CdGeP2 (R3m): adjusting biaxial strain in the (0001) plane to reach a set density

Task: find the biaxial strain in the (0001) plane at which the density of CdGeP2 (R3m) reaches 4.48 g/cm³, within 0.02 g/cm³. Calculations with PET-OMat-S in UPET 0.3.1 answer this. At -3, -1.5, 0, +1.5 and +3 % a run is possible, and at no other setting.

The first run, at -1.5 %, gives 4.39 g/cm³. Current value: too low. It is known that stretching a crystal usually lowers its density. Accordingly, -3 % comes next and gives 4.48 g/cm³. This lies within the tolerance. Done in two runs.